# Finding the biaxial strain in the (001) plane at which MgTi2O5 (Cmcm) reaches a target mean nearest-neighbour distance

Using UPET with PET-MAD-S 1.6, we search for the biaxial strain in the (001) plane that gives MgTi2O5 (Cmcm) a mean nearest-neighbour distance of 1.9202 Å, accepting any result within 0.0020 Å of this value. Runs are available at 0, +1, +2 and +3 % and at no other setting.

At 0 %, the starting point of the search, the result is 1.8869 Å. As the current result is too low and stretching a crystal usually moves its atoms apart, the search continues on the side this indicates, with +1 %. That run gives 1.8977 Å. The linear estimate from the last two runs places the target at roughly +3.1 %, so the next run is made at +3 %, the nearest setting available. It gives 1.9205 Å. With this value inside the tolerance, the search is complete after three runs.